Calculations with PBE in Quantum ESPRESSO serve to find the share of Bi replaced by Sn at which the lattice parameter a of Bi (R-3m) equals 4.5583 Å within 0.0020 Å. Runs could be performed at 0, 3.12, 6.25 and 12.5 % and at no other settings.

The initial run at 6.25 % yields 4.5523 Å. With the value too low and only one run so far, a second run at 12.5 % is needed. It yields 4.5315 Å. A linear estimate from the last two runs puts the target near 4.4 %. The closest setting available is 3.12 %, which gives 4.5629 Å. The target of 4.5583 Å lies between the results for the neighbouring settings 3.12 % and 6.25 %, yet neither comes within the tolerance. The closer is 3.12 %, with 4.5629 Å, and a straight line between the two results reaches the target at about 4.5 %.